How the pressure was adjusted to set the mean nearest-neighbour distance of LiLaCdP2 (Pmmm)

We searched for the pressure at which LiLaCdP2 (Pmmm) had a mean nearest-neighbour distance of 2.582 Å, allowing a deviation of 0.005 Å. All runs used PBE in SIESTA. We restricted ourselves to 0, 2.5, 5 and 10 GPa, because no calculations could be carried out at any other setting.

We started at 0 GPa and got 2.680 Å. We were too high at this stage. Since pressure usually brings the atoms closer together, we moved to 2.5 GPa, on the side that should correct this. That run gave 2.650 Å.

From the last two points, a straight line gave about 8.2 GPa for the target. The nearest available setting was 10 GPa. It gave 2.582 Å. The value lay within the tolerance, and the search was complete after three runs.

Here are all of the runs from this walkthrough, listed in the order they were made.

| pressure (GPa) | mean nearest-neighbour distance (Å) |
|---|---|
| 0 | 2.680 |
| 2.5 | 2.650 |
| 10 | 2.582 |